**Searching crystals that contain zinc for a wanted elastic constant C44**

Among 9 crystals that contain zinc, which one has an elastic constant C44 close to 29 GPa? We accept anything within 4 GPa. Each run is a HISS calculation in the unnamed code. First, the known values. Earlier calculations give each candidate's volume per atom, as listed here.

| candidate | volume per atom (Å³) |
|---|---|
| Zn2SeO (P-4m2) | 16.327 |
| NaZn2AlTe4 (I-42m) | 31.052 |
| Zn2Si (antifluorite) | 16.905 |
| HfZn2SiO6 (R3) | 9.835 |
| Zn2AlAgTe4 (I-42m) | 29.484 |
| ZnS (wurtzite) | 19.600 |
| Zn2SiSnO6 (R3) | 9.598 |
| Zn2AlAuTe4 (I-42m) | 29.054 |
| ZnCd3Te4 (P3m1) | 33.196 |

Earlier results for crystals that contain zinc show a trend. Those with a larger volume per atom mostly have a lower elastic constant C44. We use this to guide the choice.

Take HfZn2SiO6 first. It gives 121 GPa. That is too high. So we want a crystal whose volume per atom is larger. We take NaZn2AlTe4, with a volume per atom of 31.052 Å³. It gives 19 GPa. Use the last two results for a linear estimate. It gives a volume per atom near 28.972 Å³. The best match left is Zn2AlAuTe4, at 29.054 Å³, which gives 34 GPa. Fit a line through the two latest results. It suggests a volume per atom of roughly 29.720 Å³. Among the rest, Zn2AlAgTe4 is closest with 29.484 Å³. That gives 31 GPa. That result falls inside the tolerance. The search ends here with this crystal, after four runs.